Search over pressure for TaPtSe4 (C2/m). Target change in volume per atom: −2.3 % ± 0.3 %. Method PBE+D3(BJ), program VASP. We can compute at 1, 2, 3 and 4 GPa, and at no setting in between.

Run 1: 4 GPa, result −7.5 %. Starting at an end of the range gave a value that was too low. That leaves settings on one side only. The next run uses 2 GPa and gives −4.3 %. Drawing a line through the last two results gives about 0.8 GPa. At 1 GPa the result is −2.4 %. The target is met within tolerance after three runs. No further runs.